To find which of 10 crystals that contain nitrogen reaches an exciton binding energy of 0.252 eV (within 0.030 eV), I calculated candidates one after the other using HSE06+BSE in VASP. For the geometries, I used structures relaxed with r2SCAN.

The table below collects the refractive index at 589 nm with excitons of the candidates from earlier calculations.

| candidate | structure | refractive index at 589 nm, with excitons |
|---|---|---|
| ZrZnN2 | P3m1 | 2.985 |
| CaSiN2 | I-42d | 2.260 |
| CuBC4N4 | P-43m | 1.964 |
| Hf3N2O3 | Cmcm | 2.298 |
| Y2CN2O2 | P-3m1 | 2.043 |
| AgCSN | R3m | 2.066 |
| CaCN2 | P6_3/mmc | 1.936 |
| P3N5 | Imm2 | 2.279 |
| AlBN2 | Pmn2_1 | 2.199 |
| MgCN2 | P6_3/mmc | 1.893 |

For crystals that contain nitrogen, previous results suggest that the refractive index at 589 nm with excitons and the exciton binding energy mostly move in opposite directions. Candidates with a higher refractive index at 589 nm with excitons should therefore have a smaller exciton binding energy, and I chose on that basis.

The first candidate was P3N5, and its exciton binding energy came out as 0.513 eV.

To bring the value down, I chose Hf3N2O3, with a higher refractive index at 589 nm with excitons of 2.298, and it gave 0.471 eV.

Too high, so I picked ZrZnN2, whose refractive index at 589 nm with excitons of 2.985 is higher. Its result was 0.251 eV.

That matches the target of 0.252 eV, so the search among the crystals ended here after three runs.